There are 10 crystals of two elements to choose from. We want one whose effective hole mass is 0.484 mₑ, to within 0.030 mₑ. The effective hole mass is calculated for each candidate in turn, with VASP 6.6.1 at the rSCAN level.

We already have minimum direct gaps for all candidates from earlier calculations. They are listed below.

```
candidate	structure	minimum direct gap (eV)
SiC	zinc blende	5.09
HfO2	Pnma	3.94
BN	wurtzite	8.99
CdTe	wurtzite	1.14
Na3Sb	P6_3/mmc	0.88
Au2S	Pn-3m	2.44
RuAs2	Pnnm	0.93
CsO	Immm	2.17
CaSe	rock salt	3.42
Si3Ge7	R3m	0.82
```

In earlier results for crystals of two elements, candidates whose minimum direct gap is larger mostly have an effective hole mass that is larger. We rely on this when choosing. Candidate 1 is Si3Ge7. It gives 0.116 mₑ. Below target. The next choice is Au2S, with a larger minimum direct gap of 2.44 eV. Its result is 0.487 mₑ. This is the crystal the search was after. It took two runs to find it.